The target is a minimum direct gap of 7.67 eV, with a tolerance of 0.20 eV, and the candidates are 13 crystals that contain aluminium. Their minimum direct gap is calculated one by one with G0W0@PBE in VASP. The crystal structures used here had been relaxed beforehand with PBEsol. Each candidate's mean atomic mass is known from the outset and is listed below.

<table>
<tr><th>candidate</th><th>structure</th><th>mean atomic mass (u)</th></tr>
<tr><td>Al5InN6</td><td>P4/mmm</td><td>27.81</td></tr>
<tr><td>ScAl3Ga2N6</td><td>Cm</td><td>29.12</td></tr>
<tr><td>Al3Sb2As</td><td>P3m1</td><td>66.56</td></tr>
<tr><td>NaAlO2</td><td>R-3m</td><td>20.49</td></tr>
<tr><td>SrAlSiH</td><td>P3m1</td><td>35.92</td></tr>
<tr><td>AlPO4</td><td>I-4</td><td>20.33</td></tr>
<tr><td>Al2GaInN4</td><td>P3m1</td><td>36.82</td></tr>
<tr><td>Al5InP6</td><td>Pmm2</td><td>36.30</td></tr>
<tr><td>GaAl3N4</td><td>P3m1</td><td>25.84</td></tr>
<tr><td>Al2GaN3</td><td>P-3m1</td><td>27.62</td></tr>
<tr><td>AlGa2BN4</td><td>P3m1</td><td>29.16</td></tr>
<tr><td>ScAl2GaN4</td><td>I-4</td><td>28.08</td></tr>
<tr><td>AlAuF4</td><td>Cmmm</td><td>49.99</td></tr>
</table>

Earlier results suggest a useful rule for crystals that contain aluminium: where the mean atomic mass is higher, the minimum direct gap is mostly smaller. The search followed this rule in choosing candidates.

For SrAlSiH, the first candidate, the minimum direct gap is 1.64 eV. With the result too low, AlPO4 is chosen next for its lower mean atomic mass of 20.33 u. It gives 8.96 eV. A straight line through the last two results puts the target at a mean atomic mass of about 23.08 u. Of the remaining candidates, NaAlO2 comes nearest, with 20.49 u, and it gives 7.65 eV. The result agrees with the target of 7.67 eV within the tolerance, and the search among the crystals ends here.